We look for the biaxial strain in the (0001) plane at which the band gap of Mo2TeSeS2 (P3m1) reaches 0.16 eV, within 0.04 eV, and answer this with GLLB-SC calculations in GPAW 26.7.0. Before these calculations, PBE+D3(BJ) relaxes all crystal structures. We restrict the search to -3, -1.5, 0, +1.5 and +3 %, since the setup allows runs at these settings only.

At 0 %, the first calculation yields 0.76 eV.

Too high so far. To learn which way to go, we add a run at -1.5 %, which gives 0.81 eV.

We moved the wrong way. A run on the other side, at +1.5 %, gives 0.50 eV.

A linear estimate from the last two runs puts the target near +4.8 %. We run the nearest available setting, +3 %, and get 0.17 eV.

This falls within the tolerance, which completes the search in four runs.